# Tuning the band gap of Si3GeO8 (C2) through the biaxial strain in the (001) plane

The aim of this part of the work was to locate the biaxial strain in the (001) plane for which the band gap of Si3GeO8 (C2) equals 4.513 eV within a tolerance of 0.008 eV. The calculations were carried out with PBE in Quantum ESPRESSO. Since runs are possible only at 0, +1.5, +3 and +4.5 %, the answer is restricted to these values.

The first calculation, at +1.5 %, gives 4.466 eV. Being too low, this result called for a second run to establish the direction of change. At +3 %, we obtain 4.413 eV. A straight line through the last two results reaches the target at about +0.2 %. The nearest available setting is 0 %, which gives 4.514 eV. The result is thus within the tolerance, and the search concluded after three runs in total.

The table below lists all of the runs described above in the order in which they were performed.

| strain (%) | band gap (eV) |
|---|---|
| 1.5 | 4.466 |
| 3 | 4.413 |
| 0 | 4.514 |